Searching among crystals that contain gallium for a target Young's modulus

The task is to find which of 13 crystals that contain gallium has a Young's modulus of 69 GPa, within 7 GPa. The Young's modulus is calculated one candidate at a time with MACE-MPA-0+D3(BJ) in MACE. Earlier calculations give the mean nearest-neighbour distance for every candidate, listed here:

| candidate | structure | mean nearest-neighbour distance (Å) |
|---|---|---|
| Sc3Ga5N8 | I-4m2 | 1.985 |
| GaIn5As6 | Pm | 2.591 |
| LaGaBi2O6 | R3 | 2.132 |
| GaTe | P6_3mc | 2.547 |
| GaAlP2 | P-4m2 | 2.359 |
| Ga3In5Se8 | P3m1 | 2.595 |
| LaGaIn2O6 | R3 | 2.079 |
| Mg2ScGa3O8 | Cm | 1.953 |
| AlGaCu2Te2Se2 | C2 | 2.460 |
| AlGa2N3 | Imm2 | 1.908 |
| Ga2SeS | P-6m2 | 2.404 |
| ScGa5N6 | R3 | 1.952 |
| GaIn7As2P6 | Pm | 2.522 |

For crystals that contain gallium, earlier results suggest a trend: the mean nearest-neighbour distance and the Young's modulus tend to move in opposite directions, so those with a larger mean nearest-neighbour distance mostly have a lower Young's modulus. This guides which one to pick.

Starting with Mg2ScGa3O8, the calculated Young's modulus is 158 GPa. Too high, so the next choice is a crystal whose mean nearest-neighbour distance is larger. That is GaAlP2, at 2.359 Å, and it comes out at 110 GPa. This is more than the target, which points toward a larger mean nearest-neighbour distance. GaIn7As2P6, with 2.522 Å, gives 72 GPa. That is close enough to 69 GPa, so the search stops with this crystal.